To find the biaxial strain in the (110) plane that brings the volume per atom of Ti2N (rutile) to 12.10 Å³ (within 0.03 Å³), I ran a series of r2SCAN calculations in VASP. I can only run the calculations at -1.2, 0, +1.2 and +2.4 %, so the answer has to come from one of those settings.

First I tried +1.2 %. That gives 12.55 Å³.

So far the value is too high. We know that stretching a crystal usually gives it more volume, so the next setting I tried was -1.2 %. It gave 12.11 Å³. This is close enough to 12.10 Å³, so no further runs were needed.